At which pressure does the lattice parameter b of ZnPtO3 (Cmcm) reach 9.60 Å, within 0.01 Å? This is answered by calculations with PBE in VASP 6.6.1. Within this protocol, a run can be made at each of 0, 2, 4 and 6 GPa, and at no setting outside this list.

The first run, at 0 GPa, gives 9.66 Å. Because pressure usually shortens the lattice parameters, a result that is too high tells us which side to search next. The protocol takes 4 GPa and obtains 9.55 Å. A straight line through the last two runs reaches the target at about 2.2 GPa. The nearest available setting is 2 GPa, which gives 9.60 Å. With this the target of 9.60 Å is met within the tolerance, and the search is complete.